For AlGaO3 (R32), we vary the biaxial strain in the (0001) plane until the density matches 5.240 g/cm³ within 0.007 g/cm³. All runs use PBEsol in VASP 6.6.1. The available settings are limited to 0, +0.5, +1 and +1.5 %.

The search begins at 0 %, which gives 5.254 g/cm³. We know that stretching a crystal usually lowers its density. As the present value is too high, the search continues with +1 % and obtains 5.183 g/cm³. Between 0 % and +1 %, where the target lies, we try +0.5 % and obtain 5.218 g/cm³. Between 0 % and +0.5 %, two adjacent settings, the result passes the target of 5.240 g/cm³, but neither run lands within the tolerance. We report 0 % as the closest, with 5.254 g/cm³. Linear interpolation places the target at about +0.19 %.